How the strain along [11-20] under uniaxial stress sets the volume per atom of LiSbS2 (R-3m)

Here we want to know what strain along [11-20] under uniaxial stress brings the volume per atom of LiSbS2 (R-3m) to 19.68 Å³, within a tolerance of 0.01 Å³. Each step is a calculation with PBEsol using GPAW. For this question, the allowed settings are -1, 0, +1 and +2 %. A run at any other setting is not possible.

To begin, a run at 0 % yields 19.78 Å³. So far the value is too high. Since stretching a crystal usually gives it more volume, the next setting should lie on the side this points to, so we try -1 %. It gives 19.68 Å³. That is within the tolerance, so -1 % is the answer, with 19.68 Å³ after two runs.